We wish to identify which of 9 crystals of three elements comes within 0.1 mₑ of an effective hole mass of 0.5 mₑ. Each candidate is calculated separately in VASP 6.6.1 with mBJ. All structures had been relaxed beforehand, using r2SCAN. For each candidate, the band gap is known from earlier calculations and is shown below.

| candidate | structure | band gap (eV) |
|---|---|---|
| ScNbO4 | Cmmm | 2.9 |
| Hg3SeS2 | R3 | 0.4 |
| AlIn2Sb3 | Imm2 | 0.8 |
| Th2SeN2 | I4/mmm | 2.6 |
| SnSiO4 | I4_1md | 4.2 |
| Ag3AsSe3 | R3c | 1.2 |
| TaAlO4 | Cmmm | 3.3 |
| Al2SbAs | P-4m2 | 1.4 |
| Al6As5P | Pm | 2.1 |

For crystals of three elements, earlier results suggest a simple rule: where the band gap is larger, the effective hole mass is mostly larger as well. We let this rule guide the search.

We begin with Al2SbAs. Its effective hole mass comes out as 0.3 mₑ. We are below the target, so we look for a larger band gap. The choice falls on Al6As5P, with 2.1 eV, which gives 0.3 mₑ. The result falls short of the target. Following the rule of thumb, we move to a larger band gap and calculate Th2SeN2, whose band gap is 2.6 eV. The result is 0.5 mₑ. With this result we have found the crystal we were looking for, and no further candidates need to be examined.